We want the mean nearest-neighbour distance of GaN (wurtzite) to be 1.974 Å, within 0.001 Å, and vary the strain along [1-100] under uniaxial stress to get there. The calculations use PET-OMat-S in UPET. The available settings are -2, -1, 0, +1 and +2 %. Runs at other values are not possible.

Starting at 0 %, the value comes out as 1.967 Å. Current value: too low. Because stretching a crystal usually moves its atoms apart, the search moves toward +1 %. Result: 1.970 Å. The linear estimate from the last two runs is about +2.3 %. The nearest setting that can be used is +2 %. It gives 1.974 Å. Since this lies within the tolerance, the setting is accepted and the search ends.